The task is to find, among 13 crystals of space group Pm-3m, a crystal with a volume per atom of 20.086 Å³ within 0.800 Å³. We use PBE in the unnamed plane-wave code and treat the candidates one by one.

The following table lists the mean atomic mass of each candidate, which is known beforehand.

| candidate | mean atomic mass (u) |
|---|---|
| Ca3CdF8 | 32.1 |
| Al4Ni11Cu | 51.1 |
| HgPd3C | 106.4 |
| Li3TlTe3 | 86.9 |
| Ta4SiC3 | 98.5 |
| ScIn3N4 | 55.7 |
| Pb4Se3S | 137.2 |
| LaB6 | 29.1 |
| GaCd3C | 83.8 |
| CdSn3Te4 | 122.4 |
| Sc3InB | 52.1 |
| La4MgIn3Ag8 | 111.7 |
| Al8Fe4CoNi3 | 42.1 |

Earlier calculations on crystals of space group Pm-3m reveal a trend: the crystals with a higher mean atomic mass mostly show a larger volume per atom as well. The search follows this trend. The search starts with Li3TlTe3. Its volume per atom is 31.248 Å³. The value lies above the target. We therefore choose Ca3CdF8, with a lower mean atomic mass of 32.1 u, and obtain 13.906 Å³. Too low a value calls for a higher mean atomic mass. With 55.7 u, ScIn3N4 fits, and its calculation yields 12.689 Å³. Against the rule of thumb, the result for ScIn3N4 moves away from the target. The mean atomic mass is thus only part of the picture, and we go on. Since the result falls short of the target, the next candidate has a higher mean atomic mass. We take GaCd3C (83.8 u) and find 20.266 Å³. Here the result agrees with the target of 20.086 Å³, which identifies this crystal as the one sought.